The question is at which biaxial strain in the (110) plane the band gap of GaAl3N4 (P-4m2) reaches 3.083 eV, within 0.010 eV. We answer it with PBEsol calculations in VASP 6.6.1. Runs exist for -3.6, -2.4, -1.2 and 0 %. Those are the only settings we can pick from.

At −2.4 %, the first calculation comes out at 2.988 eV. That's too low, but one run doesn't tell us which way to go, so we try −1.2 % next. It gives 3.058 eV.

We're closer but still short of the target, so we go on to 0 %. That gives 3.129 eV. The search stops with no setting found. The two neighbours −1.2 % and 0 % bracket the target, 3.083 eV, but both results are outside the tolerance. We report −1.2 % as the closest, at 3.058 eV, and note that a straight line between the two results reaches the target at about −0.8 %.